A target formation energy among crystals that contain tin

Among 15 crystals that contain tin, which one reaches a formation energy of -2.4025 eV/atom, within 0.1000 eV/atom? We calculate the formation energy with MACE-MPA-0 in MACE, candidate by candidate. Previous calculations already give one property for each candidate. That property is the volume per atom. The table shows it.

```
candidate      structure  volume per atom (Å³)
Cs2Sn2I3Cl3        P-4m2                 42.84
InAuPd2Sn           P3m1                 20.05
Co3Ag5PdSn3         P3m1                 16.96
LiAg2Sn         P4_2/mmc                 18.81
SrTi2SnSe6        P4/mmm                 24.71
GaSn11                Cm                 27.66
SrCaTiSnO6           I-4                 12.56
Zn4GeSn3O12           Cm                 17.23
Cd2SiSnN4             Pc                 14.11
GeSnO4            I4_1md                 11.17
GeSn4               R-3m                 33.15
Si3SnO8             Cmmm                  9.14
TiSnSe4            I-4m2                 29.13
Zr2GeSnO8          I-42m                 11.27
Hf2TiSnPb4O12       Imm2                 14.17
```

We know something from earlier results. In crystals that contain tin, the formation energy is mostly higher when the volume per atom is larger. The search uses this.

We start with Zn4GeSn3O12. The result is -1.5428 eV/atom. We are above the target. We pick a crystal with a smaller volume per atom. That is Si3SnO8, with 9.14 Å³, and it gives -2.4308 eV/atom. This crystal is the one sought. The search took two runs.